### Finding the biaxial strain in the (010) plane that gives W2MoO9 (Cmmm) a target volume per atom

This search asks at which biaxial strain in the (010) plane the volume per atom of W2MoO9 (Cmmm) reaches 15.119 Å³, within 0.050 Å³. PBE calculations in GPAW answer it. For this question, the data set offers runs at -1, 0, +1 and +2 % and nowhere else.

The search begins at 0 %, which gives 15.261 Å³.

So far the result is too high. Because stretching a crystal usually gives it more volume, the next run uses -1 % and obtains 15.005 Å³.

The search ends without a match. The target of 15.119 Å³ lies between the results for the neighbouring settings -1 % and 0 %, yet both miss the tolerance. Of the two, -1 % comes closest with 15.005 Å³. Linear interpolation puts the target at roughly -0.6 %.